Our task is to find, among 12 crystals of space group Cm that contain selenium, a crystal whose density is 6.27 g/cm³, within 0.10 g/cm³. Each candidate is calculated in turn with PBEsol, using GPAW.

Before any calculation, we already know the mean atomic mass of each candidate, as listed below.

| candidate | mean atomic mass (u) |
|---|---|
| Ge2BiSbTe2Se3 | 108 |
| ZnCu2SnSe3S | 73 |
| Na3Y3Se5S | 64 |
| Mg2Cd6TeSe4S3 | 79 |
| ZrTiPb2Se6 | 103 |
| SnPbTeSe | 133 |
| Ge2SnSe3 | 83 |
| Cu2HgSnSe3S | 89 |
| Li2AsPSe4 | 54 |
| MnZnSe2 | 70 |
| Hg2SeS | 128 |
| Cd2Pb3Te4Se | 144 |

For crystals of space group Cm that contain selenium, earlier results suggest that mean atomic mass and density mostly rise together. A candidate with a higher mean atomic mass is therefore likely to have a higher density, and we choose accordingly.

Starting with ZnCu2SnSe3S, we obtain 5.51 g/cm³.

This is too low, so we turn to a crystal with a higher mean atomic mass: Cu2HgSnSe3S, whose mean atomic mass is 89 u. It gives 6.35 g/cm³.

This crystal meets the requirement, which completes the search.